Here the target is a minimum direct gap of 3.287 eV, within 0.100 eV. There are 13 crystals of three elements to choose from. We work through them one at a time with PBEsol in VASP 6.6.1.

The table shows the volume per atom for every candidate, taken from earlier calculations.

| candidate | structure | volume per atom (Å³) |
|---|---|---|
| LaIn2N3 | P-3m1 | 14.255 |
| CuAgBr2 | P-4m2 | 25.055 |
| ZnAl2S4 | spinel | 17.723 |
| LiPN2 | I-42d | 9.299 |
| InAlN2 | Pmn2_1 | 12.733 |
| AlGa4P5 | I-4m2 | 20.160 |
| Mg3TeSe2 | P3m1 | 28.405 |
| Mg2PI | R-3m | 23.144 |
| LiScS2 | P-6m2 | 20.430 |
| LiAuCl2 | P4/mmm | 17.578 |
| NbAsO5 | P4/nmm | 12.986 |
| TlAgS | Pnma | 22.959 |
| GaBiO3 | R3c | 12.047 |

Among crystals of three elements, a larger volume per atom mostly goes with a smaller minimum direct gap. We use this to choose the next candidate.

Mg3TeSe2 comes first. Its minimum direct gap is 1.581 eV. The result is below the target. We move to LiScS2, with a smaller volume per atom of 20.430 Å³. Its result is 0.985 eV. This goes the wrong way. LiScS2 breaks the rule of thumb, which shows that the volume per atom alone does not decide. The search continues. A smaller volume per atom should bring the value up. So we try LiPN2, at 9.299 Å³. The result is 4.498 eV. Drawing a straight line through the last two results suggests a volume per atom of about 13.136 Å³. Next is NbAsO5, which comes nearest with 12.986 Å³. It returns 3.349 eV. That is the crystal we wanted. It took four runs.